Among 12 crystals of space group R3c, I looked for one with a band gap of 2.3 eV, within 0.2 eV. I calculated the band gap with r2SCAN in GPAW 26.7.0, one candidate at a time. Before these calculations, the crystal structures were relaxed with PBEsol. The mean atomic mass of each candidate was already known. I list it below.

| candidate | mean atomic mass (u) |
|---|---|
| LiTaS3 | 56.81 |
| LuGaO3 | 58.54 |
| ZnGeO3 | 37.20 |
| AlFeO3 | 26.16 |
| NaNbO3 | 32.78 |
| AlInSe3 | 75.74 |
| YScO3 | 36.37 |
| Ag3AsS3 | 70.67 |
| LuAlO3 | 49.99 |
| Au3SbS3 | 115.55 |
| Ag3SbS3 | 77.36 |
| ZnSnO3 | 46.42 |

The choice of candidates follows earlier results for crystals of space group R3c: there, those whose mean atomic mass is higher mostly have a band gap that is smaller.

The search began with LiTaS3, which gave a band gap of 0.8 eV. The result was below the target, so the next run was ZnGeO3, with its lower mean atomic mass of 37.20 u. It gave 2.2 eV. This crystal is the one I was looking for, so the search ends here.